The question is at which share of N replaced by As the density of GaN (wurtzite) reaches 6.037 g/cm³, within 0.040 g/cm³, and HSE06 calculations in the unnamed plane-wave code are used to find it. Keep in mind that the available settings are limited to 0, 33.3, 50, 83.3 and 100 %.

Starting at 100 %, the calculation yields 5.234 g/cm³.

The first run used the setting at the very end of the range, and its result was too low, so the search continued with the settings on the only side left, beginning with 50 %. It gave 5.842 g/cm³.

A straight line through the last two runs reaches the target at about 34 %. The nearest available setting is 33.3 %, which gives 6.009 g/cm³.

This is close enough to the target of 6.037 g/cm³, and the search ends after three runs.